# Tuning the volume per atom of AlP (zinc blende) through the biaxial strain in the (001) plane

The volume per atom of AlP (zinc blende) is to be brought to 20.424 Å³, within 0.020 Å³, by choosing the biaxial strain in the (001) plane. Calculations use PBE+D3 in Quantum ESPRESSO. Only the settings -1, -0.5, 0, +0.5 and +1 % are available for calculation.

Starting at 0 %, the result is 20.537 Å³. The search has so far given a value that is too high. We used the fact that stretching a crystal usually gives it more volume to choose the next setting. That setting is -1 %. The result is 20.329 Å³. A linear estimate from the last two runs places the target near -0.54 %. The run at -0.5 %, the nearest available setting, gives 20.434 Å³. The target is met within the tolerance. The search ends with this run.